Finding a crystal with a given Debye temperature among crystals of three elements

Calculations with PBEsol in VASP were run on 10 crystals of three elements, one at a time, to find one whose Debye temperature reached 410 K within 30 K.

Known beforehand, the mean atomic mass of each candidate is listed below.

```
candidate	structure	mean atomic mass (u)
Al3BAs4	P-43m	48.93
LaClO	P4/nmm	63.45
TiBeSi	P6_3/mmc	28.32
Cd6Te5Se	Cm	115.95
Cu4IBr3	P-43m	77.60
AlInSe3	Cc	75.74
BaSb2O6	P-31m	52.98
Sc5AlN6	P-3m1	27.98
Ti2VC3	I4/mmm	30.45
Mg4TeSe3	P3m1	57.72
```

For crystals of three elements, earlier results showed mean atomic mass and Debye temperature moving in opposite directions: where the mean atomic mass was higher, the Debye temperature was mostly lower. The candidates were chosen accordingly. Run 1 was on Cu4IBr3. The Debye temperature came to 186 K. The last result was below the target. Next was Mg4TeSe3, chosen for its lower mean atomic mass of 57.72 u, and it gave 218 K. To bring the value up toward the target, a lower mean atomic mass was tried: Al3BAs4, at 48.93 u, which gave 423 K. Its result lay within the tolerance, so this was the crystal looked for. The search ended after three runs.